At which biaxial strain in the (001) plane does the in-plane stress of Cu3AuSn4 (C2) reach 0.69 GPa, within 0.10 GPa? We answered this with calculations using r2SCAN in the unnamed plane-wave code. The available runs are restricted to -1, -0.5, +0.5 and +1 %, and intermediate settings were not computed.

At -1 %, the starting point, the result is -1.51 GPa.

So far the result is too low. Because more stretching needs more tensile stress, the search continued with -0.5 % and obtained -0.73 GPa.

The last two runs, joined by a straight line, suggest roughly +0.41 %, and the nearest setting we could use, +0.5 %, yields 0.69 GPa.

The target, 0.69 GPa, is thus reached within the tolerance after three runs, and the search ends.